Which of 15 crystals of three elements has a band gap of 1.855 eV, within a tolerance of 0.030 eV? To answer this, the band gap is computed for each candidate in turn with WC in PySCF. The crystal structures used in these calculations had previously been relaxed with PBEsol.

For all candidates, the mean atomic mass is available beforehand and appears in the table that follows.

| candidate | structure | mean atomic mass (u) |
|---|---|---|
| Zn2TeSe | P3m1 | 84.33 |
| CaTiO3 | cubic perovskite | 27.19 |
| Al2PtMo | P4/mmm | 86.25 |
| LuNiSb | half-Heusler | 118.47 |
| GaInN2 | P-4m2 | 53.14 |
| LiYAg2 | P4/mmm | 77.90 |
| Zn2CdTe3 | P3m1 | 104.33 |
| AlGaBi2 | P3m1 | 128.67 |
| Al2SbP | R3m | 51.67 |
| InBN2 | P-4m2 | 38.41 |
| Gd3InN | Pm-3m | 120.12 |
| Ba2SnAs2 | Cmc2_1 | 108.64 |
| GdRu2Ge2 | I4/mmm | 100.93 |
| CdPbTe2 | R-3m | 143.70 |
| AlIn3N4 | P-43m | 53.43 |

Among crystals of three elements, previous calculations indicate that a higher mean atomic mass generally accompanies a smaller band gap. The search is directed accordingly.

The initial candidate, Zn2TeSe, gives a value of 0.398 eV.

The value lies below the target. The next candidate is therefore CaTiO3, with a lower mean atomic mass of 27.19 u, and its calculation yields 1.846 eV.

With this value the search is complete, as this crystal meets the requirement.